We look among 9 crystals of two elements for one whose transverse speed of sound is 1.60 km/s, to within 0.05 km/s. Each candidate is calculated separately with SevenNet-0 in SevenNet.

The mean atomic mass is known for all candidates. Here it is:

| candidate | mean atomic mass (u) |
|---|---|
| SmS (rock salt) | 91.2 |
| In3Cu5 (P-6m2) | 82.8 |
| PdPt3 (Cu3Au type) | 172.9 |
| CoRh (P-3m1) | 80.9 |
| TiPd (P4/mmm) | 77.1 |
| MoB3 (R-3m) | 32.1 |
| FeCo3 (C2/m) | 58.2 |
| Hf3Au4 (R-3) | 189.0 |
| MgAg (P3m1) | 66.1 |

For crystals of two elements, earlier results point one way: a higher mean atomic mass mostly comes with a lower transverse speed of sound. The choice of candidate follows this.

MgAg first. Its transverse speed of sound is 1.76 km/s.

Too high, so we go to a higher mean atomic mass: CoRh (80.9 u), which gives 2.50 km/s.

CoRh moves us away from the target instead of toward it. The mean atomic mass alone does not settle it. We go on searching. Since that is too high, we pick a crystal with a higher mean atomic mass, namely SmS at 91.2 u. It gives 1.97 km/s.

Above target. Next is PdPt3, with a higher mean atomic mass of 172.9 u. Result: 1.63 km/s.

That settles it. This crystal is the one looked for.